To find the biaxial strain in the (100) plane at which Si2SnO6 (C222) has a mean nearest-neighbour distance of 1.657 Å (within 0.001 Å), I ran a series of MACE-MPA-0 calculations with MACE. Keep in mind that the available settings are limited to -1.5, 0, +1.5 and +3 %.

Starting at 0 %, the calculation yields 1.660 Å.

The value so far is too high, and since stretching a crystal usually moves its atoms apart, the next setting to try is -1.5 %, which gives 1.657 Å.

The result is within the tolerance, which ends the search after two runs.